### Shear strain between [11-20] and [0001] as a route to a target band gap in InP (wurtzite)

The shear strain between [11-20] and [0001] is varied until the band gap of InP (wurtzite) comes to 1.206 eV, within 0.005 eV. The runs use HLE16 in VASP. The structures were relaxed with a different method, HSE06, before these calculations. The available settings are 0, +1.5, +3 and +4.5 %, and no others can be run.

The first run, at 0 %, gives 1.257 eV.

An end setting was tried first, and the value it gave lies above the target. The remaining candidates are therefore all on one side. +3 % is next and yields 1.203 eV. That lies within the tolerance around the target of 1.206 eV. The search stops here.